At which biaxial strain in the (0001) plane does the mean nearest-neighbour distance of Sb2Te2Se (R-3m) come to 2.9778 Å, within 0.0010 Å? Calculations with PBE+D3(BJ), run in VASP, are used to settle this. The available settings are -1.6, -0.8, 0, +0.8 and +1.6 %, and runs at any other setting are not possible.

A first calculation at 0 % yields 2.9856 Å.

The value obtained so far is too high. Because stretching a crystal usually moves its atoms apart, the search moves to −0.8 %, which gives 2.9784 Å.

Since the result falls inside the tolerance, the search is complete after two runs.